Target formation energy: a search among crystals of three elements

Target: a formation energy of -0.337 eV/atom, within 0.020 eV/atom, among 12 crystals of three elements. Candidates are calculated sequentially with PBEsol in VASP. Earlier calculations give the following values of mean nearest-neighbour distance for the candidates.

```
candidate	structure	mean nearest-neighbour distance (Å)
Zn6Te5S	P31m	2.4996
CrNiP2	P-3m1	2.2779
Ga3Sb2As	P-4m2	2.5739
CrCoAs2	Pmc2_1	2.3410
Li2FeS3	Cmc2_1	2.2153
Ge2SnSe3	Cm	2.6814
MnNiP2	P-3m1	2.2900
CdGe3S4	R3m	2.5224
HfTiAg3	P4mm	2.8104
Al3Te2S	P-3m1	2.7396
Ni2AgSn	Pmm2	2.6476
InFeCo2	Heusler	2.5477
```

The search draws on a trend seen in earlier results for crystals of three elements, where a larger mean nearest-neighbour distance mostly comes with a higher formation energy.

1. The first candidate is Li2FeS3, with a calculated formation energy of -0.712 eV/atom.
2. Too low. The next choice is CdGe3S4, whose mean nearest-neighbour distance of 2.5224 Å is larger, and it yields -0.346 eV/atom.

This crystal meets the target of -0.337 eV/atom, which concludes the search after two runs.